Tuning of Si5GeN8 (R-3m) toward a target birefringence by means of the biaxial strain in the (0001) plane

The biaxial strain in the (0001) plane at which the birefringence of Si5GeN8 (R-3m) reaches 0.024, within 0.003, is determined from calculations with PBEsol in VASP. Runs can be carried out at -3, -2, -1 and 0 % and at no other settings.

A first run at -2 % gives 0.062. The result exceeds the target. The direction of change cannot be inferred from one run alone, so a second run is made at 0 %. It gives 0.025. The target value, 0.024, is thus reached within the tolerance, and the search was stopped.